Target: a longitudinal speed of sound of 7.49 km/s for InP (zinc blende), within 0.30 km/s, set by share of In replaced by Al. Runs use PBE in VASP. The accessible settings are limited to 0, 25, 50, 75 and 100 %.

First run: 25 %, with 5.18 km/s. The value is too low. With only one run, the direction is unknown, so 75 % is tried next and gives 6.66 km/s.

The last step fell short in the right direction, so 100 %, further on, comes next: 7.95 km/s. No setting meets the tolerance. The target 7.49 km/s lies between the results for 75 % and 100 %, but neither is close enough. The nearest is 100 %, with 7.95 km/s. Linear interpolation reaches the target at about 91 %.

All runs described above, in order of execution:

| share replaced (%) | longitudinal speed of sound (km/s) |
|---|---|
| 25 | 5.18 |
| 75 | 6.66 |
| 100 | 7.95 |